### Finding the pressure that gives LiLaMo2O8 (I-4) a chosen density

For LiLaMo2O8 (I-4), we look for the pressure that gives a density of 5.4 g/cm³, to within 0.1 g/cm³. Each run is a PBEsol calculation in VASP. Only the settings 0, 2, 4 and 8 GPa are open to calculation, and no values in between can be tried.

At 0 GPa, the starting point, the result is 4.9 g/cm³.

So far the value is too low. Physics gives a clear hint here: pressure raises the density. Following that hint, we move to 2 GPa and obtain 5.1 g/cm³.

By a straight-line estimate from the two latest runs, we need about 5.0 GPa. The closest setting is 4 GPa, which gives 5.2 g/cm³.

The last two points, joined by a straight line, reach the target at about 8.0 GPa. At 8 GPa, the nearest setting, the result is 5.4 g/cm³.

This is within the tolerance, and the search ends here after four runs.